At what share of S replaced by Se does the longitudinal speed of sound of Na5InS4 (P2_1/m) come to 3.46 km/s? A result within 0.02 km/s is accepted, and each run is made with MACE-MPA-0 in MACE. Calculations can be carried out at the following settings only: 37.5, 50, 87.5 and 100 %.

The search is begun at 87.5 %, where 3.23 km/s is found. A value below the target is obtained, and a second point is needed to see the trend. At 37.5 %, the result is 3.60 km/s. From a linear estimate based on the last two results, the target should be reached near 56 %. The run is therefore made at 50 %, the closest setting available, and 3.45 km/s is obtained. The result agrees with the target within the tolerance, so the search is stopped after three runs.